Task: find the share of Si replaced by Sn that brings the shear modulus of Si3Ge3N8 (C2) to 75.0 GPa. The result may deviate by 3.0 GPa. We compute with PBEsol in the unnamed code. Only the following settings can be computed: 0, 33.3, 66.7 and 100 %.

We start at 0 %. The result is 121.2 GPa. An extreme setting was tried first. The value there is too high. Only one direction is left open. Setting 66.7 % is run next. It yields 75.5 GPa. This is within the tolerance. The search ends.